The minimum direct gap of crystals of space group I-4 and the search for a target value

Which of 10 crystals of space group I-4 has a minimum direct gap of 4.44 eV, within 0.10 eV? We calculated the minimum direct gap with r2SCAN+D3(BJ) in the unnamed plane-wave code, one candidate at a time.

The table gives the mean atomic mass, known beforehand for all candidates.

<table>
<tr><th>candidate</th><th>mean atomic mass (u)</th></tr>
<tr><td>CuAg2PS4</td><td>55</td></tr>
<tr><td>Zn2GeSnAs4</td><td>78</td></tr>
<tr><td>Zn2SiGeSb4</td><td>90</td></tr>
<tr><td>Ca2SiGeN4</td><td>30</td></tr>
<tr><td>InAgGeSe4</td><td>87</td></tr>
<tr><td>LiIn2AgTe4</td><td>107</td></tr>
<tr><td>Ba2SiGeN4</td><td>54</td></tr>
<tr><td>Cd2SiGeN4</td><td>48</td></tr>
<tr><td>Zn2SiGeP4</td><td>44</td></tr>
<tr><td>Zn2SiGeAs4</td><td>66</td></tr>
</table>

Among crystals of space group I-4, a higher mean atomic mass mostly goes with a smaller minimum direct gap, according to earlier results. This trend guided the search.

1. CuAg2PS4 was calculated first. It gives 1.68 eV.
2. The value is too low. The next candidate, Zn2SiGeP4, has a lower mean atomic mass of 44 u and gives 1.63 eV.
3. For Zn2SiGeP4, the value went the wrong way. The mean atomic mass alone does not decide the result. To raise the result, we chose Ca2SiGeN4, whose mean atomic mass is lower (30 u). This gives 4.39 eV.

The result is within the tolerance, so the search ends with this crystal after three runs.